To establish the biaxial strain in the (0001) plane at which the density of MgZn3S4 (P3m1) equaled 3.53 g/cm³ to within 0.01 g/cm³, a series of MACE-MPA-0+D3(BJ) calculations was run in MACE. Only the settings 0, +1, +2 and +3 % were available for the calculations.

The first run, at 0 %, gave 3.58 g/cm³. Because stretching a crystal usually lowers its density and the last result was too high, the search proceeded to +2 %. This run gave 3.49 g/cm³.

A linear estimate based on the last two runs gave about +1.1 %, and the next calculation was made at the nearest setting, +1 %. It gave 3.53 g/cm³. With this value within the tolerance, the search ended.